For ZrTiSe4 (P2/m), the aim is to find the biaxial strain in the (100) plane at which the mean nearest-neighbour distance becomes 2.5751 Å, within 0.0020 Å. This was done with PBE+D3(BJ), using VASP. Keep in mind that we can run it at -3, -1.5, 0, +1.5 and +3 %, and at no other setting.

Starting at 0 %, the result was 2.5860 Å. Up to now the value is too high. It is known that stretching a crystal usually moves its atoms apart. Following that, the search moves on to −3 %, where the result is 2.5678 Å.

Going by a straight line through the last two points, the target should be reached near −1.8 %. The nearest available setting, −1.5 %, gave 2.5764 Å. That meets the target within the tolerance, so there was no need to go further. In all, the search used three runs.